Finding the share of Sn replaced by Ge that gives Si6Sn5C (Cm) a prescribed density of states near the Fermi level

The question to be answered is at which share of Sn replaced by Ge the density of states near the Fermi level of Si6Sn5C (Cm) reaches 0.12 states/eV per atom, within 0.01 states/eV per atom. It is answered by calculations with PBE in GPAW 26.7.0 with local orbitals. Only a limited set of settings is available for the calculations, namely 0, 40, 60, 80 and 100 %.

At 60 %, the calculation yields 0.17 states/eV per atom. As the result lies too high and one run gives no direction, a second calculation is carried out at 80 %. It yields 0.12 states/eV per atom. The target of 0.12 states/eV per atom is thus met within the tolerance, and the search is complete after two runs.